Target: a maximum zone-centre phonon frequency without LO shift of 189.3 cm⁻¹, tolerance 4.0 cm⁻¹, among 9 crystals that contain tungsten. The calculations use EAM in LAMMPS 22 Jul 2025 and treat one candidate at a time. Already known for each candidate is the mean atomic mass, listed here:

| candidate | structure | mean atomic mass (u) |
|---|---|---|
| Ta2W | P-3m1 | 181.91 |
| Ti2TaW3 | P3m1 | 138.03 |
| TaW3 | Fm-3m | 183.12 |
| TaAl2W | P3m1 | 104.69 |
| TaAl5CuW | P4/mmm | 70.41 |
| Ta2WMo2 | Fmmm | 147.53 |
| FeCo3Cu3W | P-4m2 | 75.89 |
| TiW4 | C2/m | 156.65 |
| TaWMo2 | P2/m | 139.17 |

Among crystals that contain tungsten, earlier results show that a higher mean atomic mass mostly goes with a lower maximum zone-centre phonon frequency without LO shift. This guides the choice.

The candidate TaAl5CuW goes first and gives 302.1 cm⁻¹. The result exceeds the target. We move to a higher mean atomic mass and pick TiW4 (156.65 u), which gives 295.8 cm⁻¹. Since the value is too high, we choose TaW3, whose mean atomic mass is higher at 183.12 u. Its result is 189.9 cm⁻¹. This is the crystal sought. The search takes three runs in all.